Worked example: choosing among crystals that contain strontium by band gap on the k-point mesh

We want to find, among 11 crystals that contain strontium, a crystal with a band gap on the k-point mesh of 1.15 eV, allowing 0.10 eV either way. The band gap on the k-point mesh is calculated one candidate after another with PBE+U in VASP 6.6.1. Zero stands for any gap under 0.1 eV.

The table below lists, for each candidate, the formation energy obtained in earlier calculations.

| candidate | structure | formation energy (eV/atom) |
|---|---|---|
| Sr4Mn3F14 | P-62m | -3.66 |
| BaSrV3O9 | Cc | -2.82 |
| Sr3Ni2Sn4O14 | C2 | -2.09 |
| Sr4Co6SO16 | Fmm2 | -2.02 |
| Sr2Ni2GeO7 | P2_1 | -2.06 |
| Sr3CrAlO6 | R-3c | -3.00 |
| Sr2MnP2O8 | C2/m | -3.06 |
| SrCa2V2O8 | R-3m | -3.00 |
| SrGdBrO2 | Cmcm | -3.22 |
| Sr4Er2Co6O13 | Fmmm | -2.35 |
| SrMn2Ru2O9 | Cmcm | -1.84 |

Earlier results for crystals that contain strontium show that formation energy and band gap on the k-point mesh mostly move in opposite directions, so that a higher formation energy tends to go with a smaller value of band gap on the k-point mesh. We use this to guide the choice among the candidates.

The search opens with SrCa2V2O8, whose band gap on the k-point mesh is 3.52 eV.

We are above the target and therefore move to a higher formation energy. For Sr4Co6SO16, at -2.02 eV/atom, we find 1.17 eV.

This is the crystal we were looking for, and it took two runs to find it.